I wanted to find out which of 13 crystals of space group Cmmm had a density of states near the Fermi level of 1.51 states/eV per atom, within 0.05 states/eV per atom. The candidates were calculated one at a time with LDA in GPAW 26.7.0. For the geometry, structures that had previously been relaxed with PBEsol were used.

The table below gives the mean atomic mass of every candidate, which was known before the search.

```json
[
  {"candidate": "AlAg", "mean atomic mass (u)": 67.43},
  {"candidate": "HfTa3", "mean atomic mass (u)": 180.33},
  {"candidate": "WMoO4", "mean atomic mass (u)": 57.30},
  {"candidate": "TiIrO4", "mean atomic mass (u)": 50.68},
  {"candidate": "MnNi5Pt2", "mean atomic mass (u)": 92.32},
  {"candidate": "TaNbO4", "mean atomic mass (u)": 56.31},
  {"candidate": "MoSiO4", "mean atomic mass (u)": 31.34},
  {"candidate": "WMo3", "mean atomic mass (u)": 117.92},
  {"candidate": "ZrTi2TaSi4", "mean atomic mass (u)": 60.03},
  {"candidate": "NbSeO", "mean atomic mass (u)": 62.63},
  {"candidate": "ZrTi3N4", "mean atomic mass (u)": 36.36},
  {"candidate": "HfSnS4", "mean atomic mass (u)": 70.91},
  {"candidate": "MnPt5", "mean atomic mass (u)": 171.72}
]
```

Earlier results for crystals of space group Cmmm showed that those with a higher mean atomic mass mostly had a higher density of states near the Fermi level, and this was used to guide the choice of candidates.

The first candidate was NbSeO, with a calculated density of states near the Fermi level of 0.54 states/eV per atom. Since the result was below the target, I moved to a higher mean atomic mass and took MnPt5 (171.72 u). This gave 1.13 states/eV per atom. The value was too low. The next candidate therefore had a higher mean atomic mass: HfTa3, with 180.33 u, which gave 1.48 states/eV per atom. Since this was close enough to 1.51 states/eV per atom, this crystal was the one looked for and the search ended after three runs.